At which share of Bi replaced by Sb does the density of LaBi (rock salt) reach 6.992 g/cm³, within 0.080 g/cm³? Calculations with r2SCAN in the unnamed code answer this. Values are available at 0, 25, 50, 75 and 100 %. Other settings have no entries.

Run 1 is at 0 %. The result is 7.820 g/cm³.

The first result, from an end setting, was too high. Settings on one side are all that is left. We try 50 % next. The result is 6.994 g/cm³.

This matches the target of 6.992 g/cm³ within the tolerance. The search stops after two runs.